## Search over strain along [11-20] under uniaxial stress for a wanted minimum direct gap in Ca3P2 (P-3m1)

Search over strain along [11-20] under uniaxial stress for Ca3P2 (P-3m1), target minimum direct gap 3.314 eV within 0.030 eV, using PBE0 in Quantum ESPRESSO. All structures had been relaxed with PBEsol before these calculations. The settings are limited to -2, -1, 0, +1 and +2 %.

Start at 0 %, giving 3.077 eV. The result is too low. To find the direction, a run at +1 % follows: 2.928 eV. The last two points, joined by a straight line, give about -1.6 %. Closest available is -2 %, giving 3.324 eV. The target of 3.314 eV is met within tolerance, so the search stops here.

All runs above are tabulated here in order of execution.

```
strain (%)  minimum direct gap (eV)
0                             3.077
1                             2.928
-2                            3.324
```